Task: find the biaxial strain in the (10-10) plane that brings the volume per atom of MgCdTeS (R3m) to 29.7 Å³. The result may deviate by 0.1 Å³. We compute with PET-MAD-S 1.6 in UPET. We can run the calculation at 0, +1, +2 and +3 %, and at no other setting.

We start at +1 %. The result is 29.1 Å³.

The value so far is too low. We know that stretching a crystal usually gives it more volume. The next setting is therefore +3 %. It gives 29.7 Å³. This is within the tolerance. The search ends.